Out of 15 crystals that contain carbon, which one has a maximum atomic spin moment of 1.1 μB, within 0.1 μB? We calculate maximum atomic spin moment one candidate at a time with PBEsol in Quantum ESPRESSO. The geometries come from an earlier relaxation with PBE. From earlier calculations we already know the density of states near the Fermi level for every candidate. The table lists them.

```
candidate           DOS within 0.2 eV of the Fermi level (states/eV per atom)
Sc3V3Tl2C2 (P-4m2)                                                       0.59
BaCoCO2 (P4/mmm)                                                         0.72
RuBC (P-6m2)                                                             0.86
HfVC (P3m1)                                                              1.08
FeCo2SnC (P4/mmm)                                                        0.84
FeBC (P6_3mc)                                                            0.42
NbCrCN (R3m)                                                             0.35
Mn2FeSnC (P4/mmm)                                                        0.90
Mn6Ga2CN (P4/mmm)                                                        0.76
La3V3Tl2C2 (P-4m2)                                                       0.82
YMn2Ge2C (P4/mmm)                                                        0.68
HfCrWC3 (P3m1)                                                           0.36
CrFeCN (P3m1)                                                            0.70
SrCoCO2 (P4/mmm)                                                         0.67
HfCr2CN2 (P3m1)                                                          0.55
```

So to pick the next candidate, we lean on what earlier results show for crystals that contain carbon: those with a higher density of states near the Fermi level mostly have a smaller maximum atomic spin moment.

Starting with HfCr2CN2, the result is 2.2 μB. Since the result is above the target, we pick RuBC with its higher density of states near the Fermi level of 0.86 states/eV per atom. That gives 0.5 μB. A linear estimate from the last two runs points to a density of states near the Fermi level of around 0.75 states/eV per atom. So next is Mn6Ga2CN, at 0.76 states/eV per atom, and the result is 1.2 μB. This crystal fits, and the search ends after three runs.